For HfTi4N5 (I4/m), we search for the strain along [001] under uniaxial stress that gives a volume per atom of 10.127 Å³ within 0.010 Å³. The calculations use r2SCAN in VASP 6.6.1. Only the settings 0, +1, +2 and +3 % are open to calculation.

Our first run uses +1 % and returns 10.059 Å³. The value so far is too low. Since stretching a crystal usually gives it more volume, the next run moves to +2 %, which gives 10.126 Å³. The value falls within the tolerance, and the search concludes here.